Biaxial strain in the (001) plane required for a target density of states near the Fermi level in NbCo2 (cubic Laves)

The question addressed is at which biaxial strain in the (001) plane the density of states near the Fermi level of NbCo2 (cubic Laves) comes to 1.638 states/eV per atom, within 0.005 states/eV per atom. It is answered with PBE calculations in VASP 6.6.1. The available settings are limited to -2, -1, 0, +1 and +2 %.

The initial calculation is performed at 0 % and yields 1.647 states/eV per atom.

The value lies above the target. To establish the direction, a further run is made at −1 %, which gives 1.623 states/eV per atom.

Neither −1 % nor 0 % gives a result within the tolerance, although the target of 1.638 states/eV per atom lies between them and no setting exists between the two. The best of them is 0 %, at 1.647 states/eV per atom. A straight line between their results meets 1.638 states/eV per atom at about −0.4 %.